Calculations with PET-OMat-S in UPET were used to establish the strain along [010] under uniaxial stress at which HfTiN (Pmn2_1) attained a transverse strain of -0.4 %, with a tolerance of 0.1 %. The grid of settings comprised -1.6, -0.8, +0.8 and +1.6 % only.

The search began at -1.6 %, where the value was 0.4 %.

Because a crystal that is stretched in one direction usually shrinks across it, and the result up to that point was too high, +0.8 % was chosen next. It gave -0.4 %.

This agreed with the target of -0.4 % within the tolerance, and no more runs were needed after two runs.